The question addressed is which biaxial strain in the (11-20) plane brings the in-plane stress of AlSb (wurtzite) to −1.3 GPa, within 0.2 GPa. Answers are obtained from PBE calculations carried out in VASP. Within this study, a crystal can be evaluated at -2.4, -1.2, +1.2 and +2.4 % only.

The first run, at +2.4 %, gives 2.4 GPa. So far the value is too high. It is known that more stretching needs more tensile stress. The search therefore moves to +1.2 %, and the result is 1.2 GPa. According to a linear estimate based on the last two runs, the target should be met at about −1.3 %. At −1.2 %, the nearest setting that can be used, the result is −1.3 GPa. The result lies within the tolerance, so the search is concluded.